For CdPbTeSe (R3m) I look for the strain along [0001] under uniaxial stress at which the density comes to 7.604 g/cm³, within 0.004 g/cm³, using r2SCAN calculations in the unnamed plane-wave code. Runs are possible at -1.6, -0.8, 0, +0.8 and +1.6 %, and at no other settings.

My first calculation is at 0 %. It gives 7.623 g/cm³. Since the value is too high and stretching a crystal usually lowers its density, I shift to +1.6 %. The result there is 7.581 g/cm³.

A linear estimate based on the last two runs points to about +0.72 %. At +0.8 %, the nearest available setting, the result is 7.603 g/cm³. That meets the target 7.604 g/cm³ within the tolerance, and I stop.